A screen of crystals with the rutile structure by maximum zone-centre phonon frequency without LO shift

The aim is to find, among 11 crystals with the rutile structure, a crystal whose maximum zone-centre phonon frequency without LO shift is 200.58 cm⁻¹ to within 20.00 cm⁻¹. Candidates were calculated one after another using PBEsol in VASP 6.6.1.

The following table lists the mean nearest-neighbour distance of each candidate, taken from earlier calculations.

| candidate | mean nearest-neighbour distance (Å) |
|---|---|
| OsO2 | 1.95 |
| MnF2 | 2.08 |
| PtO2 | 1.98 |
| Ti2N | 2.06 |
| MoO2 | 1.99 |
| RhO2 | 1.94 |
| CaI2 | 3.09 |
| OsS2 | 2.31 |
| Hf2N | 2.21 |
| OsSe2 | 2.44 |
| PbH2 | 2.21 |

For crystals with the rutile structure, earlier results indicate that the maximum zone-centre phonon frequency without LO shift is mostly lower where the mean nearest-neighbour distance is larger. The choice of candidates follows this tendency. The search begins with MnF2, which gives 463.62 cm⁻¹. As the result exceeds the target, the search moves to a larger mean nearest-neighbour distance. The next candidate, OsSe2 (2.44 Å), yields 311.88 cm⁻¹. The next candidate is CaI2, selected for its larger mean nearest-neighbour distance of 3.09 Å, since the previous value was too high. Its result is 190.10 cm⁻¹. This crystal meets the target within the tolerance and is the one sought.